Which of the crystals that contain oxygen has the wanted mean nearest-neighbour distance

Which of the 14 crystals that contain oxygen has a mean nearest-neighbour distance of 2.124 Å, within 0.010 Å? We calculate the mean nearest-neighbour distance of one candidate after another with AM05+U in VASP.

What we know beforehand is the mean atomic mass of every candidate, listed here:

| candidate | mean atomic mass (u) |
|---|---|
| ZrTiO4 (Cmmm) | 33.8 |
| Ba2TiSnO6 (Fm-3m) | 53.7 |
| Ba2MnSnO6 (P-3m1) | 54.4 |
| SiO2 (P4_2/mnm) | 20.0 |
| Ba2TiSnO6 (P4/mmm) | 53.7 |
| BaSr3O4 (Pm-3m) | 58.0 |
| Ti4Pb2O9F2 (C2/m) | 46.3 |
| SrTi2PbO6 (Pmm2) | 48.7 |
| Ca2TiSnO6 (P4/mmm) | 34.3 |
| Al2O3 (P-4m2) | 20.4 |
| NaCoO2 (R-3m) | 28.5 |
| Sr2ZrTiO6 (Amm2) | 41.0 |
| ZnSnO3 (Amm2) | 46.4 |
| CaTiO3 (cubic perovskite) | 27.2 |

Since earlier results for crystals that contain oxygen show that a higher mean atomic mass mostly comes with a larger mean nearest-neighbour distance, we choose the next candidate with this in mind.

We start with Al2O3 and obtain a mean nearest-neighbour distance of 1.942 Å. Since the result is below the target, we turn to a crystal with a higher mean atomic mass, namely Ca2TiSnO6 (34.3 u). It gives 2.112 Å. That is too low, so the next candidate should have a higher mean atomic mass: Sr2ZrTiO6, with 41.0 u, which gives 2.123 Å. The search is thus finished after three runs, since this crystal is the one we set out to find.